For TaNb2N3 (Cm), the thickness of a film with (010) faces is adjusted until the work function comes to 4.182 eV, within 0.010 eV. The work function is calculated with PBEsol in VASP. Runs are available only at 4.4, 5.9, 7.3 and 8.8 Å.

Starting at 4.4 Å, the calculation gives 3.990 eV. The starting setting was the most extreme one available. Its value fell short of the target. Settings on the far side do not exist, so the search moved the other way. With 5.9 Å, the value is 4.186 eV. This is within the tolerance of the target, so the search stops.